**Which value of the biaxial strain in the (010) plane gives ZnCdSnO4 (Imma) the required mean nearest-neighbour distance**

Let us find the biaxial strain in the (010) plane at which ZnCdSnO4 (Imma) reaches a mean nearest-neighbour distance of 2.0643 Å, to within 0.0020 Å. We try settings one at a time, calculating each with VASP at the PBEsol level. Keep in mind that results can be obtained for -1.6, -0.8, 0, +0.8 and +1.6 % only, so those are the settings we can check.

Run one is at −1.6 % and yields 2.0394 Å. The value so far is too low. Since stretching a crystal usually moves its atoms apart, the next setting should be 0 %. It gives 2.0548 Å.

A straight line through the last two runs reaches the target at about +0.99 %. The nearest available setting is +0.8 %, and it gives 2.0632 Å. That is within the tolerance of the target, so no further runs are needed.